Picking a crystal from crystals of space group P-6m2 by its Fermi velocity

Calculations with r2SCAN+rVV10 in the unnamed plane-wave code, one candidate at a time, are used to find which of 9 crystals of space group P-6m2 has a Fermi velocity of 9.246 ×10⁵ m/s, allowing 0.200 ×10⁵ m/s. Previous calculations supply the starting point here, namely the mean nearest-neighbour distance of each candidate:

| candidate | mean nearest-neighbour distance (Å) |
|---|---|
| ZrWGe2 | 2.565 |
| Al2CuAg | 2.614 |
| ZnGeN2 | 1.862 |
| ZrWSi2 | 2.455 |
| InCu2Sb | 2.585 |
| MgSiN2 | 1.850 |
| CdSiN2 | 1.939 |
| Ni2SeS | 2.403 |
| Cu2SeS | 2.485 |

Earlier results for crystals of space group P-6m2 offer a useful guide: among them, a larger mean nearest-neighbour distance mostly goes with a higher Fermi velocity. That pattern shapes the choice of which candidate to try.

1. The calculation begins with Cu2SeS and returns 4.389 ×10⁵ m/s.
2. The result falls short, which calls for a crystal with a larger mean nearest-neighbour distance. The choice falls on Al2CuAg, at 2.614 Å, and the calculation gives 9.127 ×10⁵ m/s.

That falls inside the tolerance, so this is the crystal the search set out to find.